# Which of the crystals of space group P3m1 has the wanted mean nearest-neighbour distance

The task was to find a crystal with a mean nearest-neighbour distance of 1.93 Å, within 0.03 Å, among 11 crystals of space group P3m1. Calculations used PET-MAD-S 1.6 in UPET 0.3.1, one crystal after another. For each candidate, the mean atomic mass was known in advance. The table gives it.

```
candidate	mean atomic mass (u)
Ta2GeSnC2	96.2
ScCuS2	43.2
InAuPd2Sn	128.7
Ti2W3CN4	71.5
Nb2WCN2	68.3
Al2Ga3InN6	38.5
InCdCuO3	56.5
Hg3SeS2	124.1
NbVCN	42.5
Si9GePb2C12	36.8
Pb2SbI	165.8
```

The choice followed earlier results for crystals of space group P3m1. In these, the mean nearest-neighbour distance was mostly larger where the mean atomic mass was higher.

The first candidate was InCdCuO3. Its mean nearest-neighbour distance came out as 2.20 Å. Above the target. A crystal with a lower mean atomic mass was needed. We took Si9GePb2C12 (36.8 u), which gave 1.93 Å. The target was met by Si9GePb2C12, at 1.93 Å. That took two runs in all.